Finding the pressure that gives NbN (rock salt) the wanted maximum zone-centre phonon frequency without LO shift

The question is at which pressure the maximum zone-centre phonon frequency without LO shift of NbN (rock salt) reaches 407.2 cm⁻¹, within 2.0 cm⁻¹. I answered it with PBE calculations in VASP. For reference, the setup only allows runs at 0, 4, 8 and 12 GPa.

Starting at 4 GPa, the result is 392.1 cm⁻¹.
That falls short of the target. To find the direction, the second run is at 8 GPa, giving 407.1 cm⁻¹.
This one is inside the tolerance, which ends the search.